Here the question is which of 10 crystals that contain phosphorus reaches a volume per atom of 27.347 Å³, within 0.300 Å³. We answer it by calculating one candidate after another with r2SCAN in GPAW 26.7.0.

For every candidate, the mean atomic mass is available beforehand and appears in the table below.

```
candidate  structure  mean atomic mass (u)
Al2GaAsP2       Imm2                 43.43
Li2AsPS6          Cm                 31.21
Be2HgP2        P-3m1                 56.11
KSnP        P6_3/mmc                 62.93
Ga3SbP2         P3m1                 65.48
In3As2P       C222_1                 87.55
In2BP3         I-4m2                 55.56
CsNa2P       Heusler                 52.47
MgZnPI          Pmm2                 61.89
Al6AsP5         C222                 32.64
```

The choice follows a trend from earlier results for crystals that contain phosphorus: those with a higher mean atomic mass mostly have a larger volume per atom. The search starts with Al6AsP5, whose volume per atom comes out at 20.962 Å³. To raise the result, the next candidate is In2BP3, whose mean atomic mass of 55.56 u is higher. It gives 20.393 Å³. The calculation for In2BP3 departs from the target instead of approaching it. Other factors besides the mean atomic mass clearly play a part, and the search proceeds. Since the value is too low, the search moves to In3As2P, whose mean atomic mass is higher at 87.55 u. Its result is 27.408 Å³. This matches the target of 27.347 Å³, and the search stops after three runs.